This search covered 13 films that contain potassium and sought an electron affinity of 3.26 eV, within 0.10 eV. Each candidate was calculated individually with PBEsol using VASP. The geometries were taken from an earlier relaxation with PBE. The band gap of each candidate, known from earlier calculations, is listed below.

```
candidate          crystal structure    film  band gap (eV)
KScTeS(11-20)                    R3m   6.1 Å           1.09
K3P(0001)                   P6_3/mmc  10.1 Å           0.26
KAlMo2O8(10-10)                P-3m1   9.7 Å           0.59
K2PtCl6(111)                   Fm-3m  17.3 Å           1.83
KTiS2(11-20)                    R-3m   3.7 Å           0.24
K2Si2Pb2O7(10-10)                P-3  14.9 Å           3.07
RbKIBr(110)                   P4/mmm  14.1 Å           3.93
KBrO3(11-20)                     R3m  18.1 Å           4.06
KClO3(100)                      Pnma   6.9 Å           5.65
KYS2(11-20)                     R-3m   8.1 Å           2.48
KBr(001)                   rock salt   6.7 Å           4.33
Rb2KScH6(110)                  Fm-3m   9.7 Å           2.56
KLaTi2O6(100)                  I-42m  11.1 Å           2.32
```

Candidates were chosen according to earlier findings for films that contain potassium, in which a larger band gap mostly accompanied a smaller electron affinity. The first candidate was KAlMo2O8(10-10), with a calculated electron affinity of 5.78 eV. The result exceeded the target, so a candidate with a larger band gap was calculated next. For RbKIBr(110), with 3.93 eV, the result was 1.88 eV. A linear estimate based on the last two results gave a band gap of about 2.75 eV. The candidate Rb2KScH6(110), with 2.56 eV, was closest and resulted in 2.13 eV. Since the value fell short of the target, the next candidate was chosen with a smaller band gap. The calculation for KScTeS(11-20) (1.09 eV) yielded 3.23 eV. The search among crystals ended here, as this candidate matched the target within the tolerance.